The question was what biaxial strain in the (10-10) plane brings the volume per atom of NiAs (NiAs type) to 13.841 Å³, give or take 0.020 Å³. I searched for the answer with PBEsol in Quantum ESPRESSO. Any run I do has to be at one of -1, 0, +1 and +2 %, as no other settings are possible.

The first calculation was at 0 %. It came out at 13.951 Å³. The value so far was too high. Since stretching a crystal usually gives it more volume, I knew which side to go to, and the next run at −1 % gave 13.853 Å³. That falls within the tolerance, so I did not need further runs. It took two runs in all.